This study seeks the biaxial strain in the (0001) plane that brings the volume per atom of BaTiO3 (R3m) to 12.64 Å³, within 0.05 Å³, by means of PET-OMat-S+D3(BJ) calculations with UPET. In the present work, only the settings -2.4, -1.2, 0, +1.2 and +2.4 % were accessible to calculation.

An initial calculation at 0 % yields 13.15 Å³. The value obtained so far is too high. Since stretching a crystal usually gives it more volume, the next run used −1.2 %, which gave 12.88 Å³.

A straight line through the last two runs reaches the target at approximately −2.3 %. The nearest available setting, −2.4 %, gives 12.62 Å³. With this result inside the tolerance, the search is complete after three runs in total.